### Screening crystals of space group C2/m for a target maximum zone-centre phonon frequency without LO shift

We are given 13 crystals of space group C2/m and wish to find one whose maximum zone-centre phonon frequency without LO shift lies within 20.00 cm⁻¹ of 298.41 cm⁻¹. The maximum zone-centre phonon frequency without LO shift is computed for a single candidate at a time, with MACE-MPA-0+D3(BJ) in MACE 0.3.16. The following table lists the volume per atom of the candidates, as found in earlier calculations.

```json
[
  {"candidate": "ZrHf2TiS8", "volume per atom (Å³)": 21.06},
  {"candidate": "Ce3HfO8", "volume per atom (Å³)": 12.69},
  {"candidate": "Bi4Sb2Te9", "volume per atom (Å³)": 33.17},
  {"candidate": "Sr2ZrHfO6", "volume per atom (Å³)": 13.93},
  {"candidate": "MgTiO3", "volume per atom (Å³)": 10.58},
  {"candidate": "AlGaS3", "volume per atom (Å³)": 18.78},
  {"candidate": "Zn2GePb2O8", "volume per atom (Å³)": 13.40},
  {"candidate": "Zr3Se4S2", "volume per atom (Å³)": 23.70},
  {"candidate": "ScInCu2O4", "volume per atom (Å³)": 13.41},
  {"candidate": "MgZn4O5", "volume per atom (Å³)": 9.84},
  {"candidate": "WMoTeSe3", "volume per atom (Å³)": 21.60},
  {"candidate": "HfSn2S6", "volume per atom (Å³)": 22.02},
  {"candidate": "CuPH2O2", "volume per atom (Å³)": 11.65}
]
```

For crystals of space group C2/m, earlier results indicate that the maximum zone-centre phonon frequency without LO shift is mostly lower where the volume per atom is larger. We let this steer the search. Starting with AlGaS3, the calculation gives 386.62 cm⁻¹. The result is above the target. The next candidate should have a larger volume per atom, and ZrHf2TiS8, at 21.06 Å³, gives 338.92 cm⁻¹. From a linear estimate, a volume per atom of about 23.00 Å³ should hit the target. Of the remaining crystals, Zr3Se4S2 is closest at 23.70 Å³, and its result is 292.94 cm⁻¹. That matches the target of 298.41 cm⁻¹, so this crystal is the one sought.